# A crystal with a set formation energy among crystals of three elements

Search among 11 crystals of three elements for a formation energy of -0.987 eV/atom within 0.080 eV/atom, calculating one candidate at a time with PBEsol in GPAW 26.7.0. The mean nearest-neighbour distance of each candidate is known from earlier calculations.

```
candidate          mean nearest-neighbour distance (Å)
Li6ZnCl8 (Fm-3m)                                 2.499
In4Si3O12 (I-43d)                                1.758
Lu2Zr2O7 (Fd-3m)                                 2.113
ScCdSn (P-62m)                                   2.858
ZrMoS4 (Cmmm)                                    2.405
Al4NiAg3 (R3)                                    2.542
GePb6C (Pm)                                      2.561
WMoO5 (I4mm)                                     1.862
Si2Ge3Sn (C222)                                  2.451
BaBiO3 (R-3)                                     2.263
MoTeO6 (P4/mbm)                                  1.894
```

Among crystals of three elements, a larger mean nearest-neighbour distance has mostly gone with a higher formation energy in earlier results. The choice follows this.

First candidate: BaBiO3, formation energy -1.888 eV/atom. The result is too low, so Al4NiAg3 follows, its mean nearest-neighbour distance larger at 2.542 Å. Result -0.173 eV/atom. Linear estimate from the last two results: mean nearest-neighbour distance about 2.410 Å. Closest remaining is ZrMoS4, at 2.405 Å, giving -0.939 eV/atom. This is the crystal sought, found after three runs.